Out of 10 crystals of space group I4mm that contain silicon we seek one whose shear modulus is 131.9 GPa to within 4.0 GPa, computing the shear modulus for one candidate at a time with PET-OMat-S in UPET 0.3.1.

The table below summarises the formation energy for each candidate, taken from earlier calculations.

\begin{tabular}{lr}
\hline
candidate & formation energy (eV/atom) \\
\hline
WSiGe & -0.0954 \\
Ta2V2Si4As3P & -0.4714 \\
W3MoSi4Ge4 & -0.1403 \\
Ti2V2Si4As3P & -0.5327 \\
CoPtRuSi6 & -0.4069 \\
VW2Si3Ge3 & -0.1470 \\
TaNbWSi6 & -0.3865 \\
CoPdRuSi6 & -0.3346 \\
SrPtSi3 & -0.6524 \\
CoNiRuSi6 & -0.3761 \\
\hline
\end{tabular}

A guide for the search comes from earlier results for crystals of space group I4mm that contain silicon. Within this group, a higher formation energy mostly goes with a higher shear modulus.

SrPtSi3 is calculated first, and its shear modulus is 49.0 GPa. The result lies below the target, which points to a higher formation energy. The next candidate is CoPdRuSi6, with -0.3346 eV/atom, and it gives 33.7 GPa. The rule of thumb fails for CoPdRuSi6, whose result moved away from the target. The formation energy is not all that counts, and further candidates are tried. Because the last result falls short of the target, W3MoSi4Ge4 is taken next for its higher formation energy of -0.1403 eV/atom. Its result is 137.6 GPa. Assuming a linear relation through the last two results, the target corresponds to a formation energy of about -0.1510 eV/atom. The remaining candidate closest to this is VW2Si3Ge3, with a formation energy of -0.1470 eV/atom, and it yields 133.8 GPa. That is within the tolerance, so this is the crystal the search was meant to find.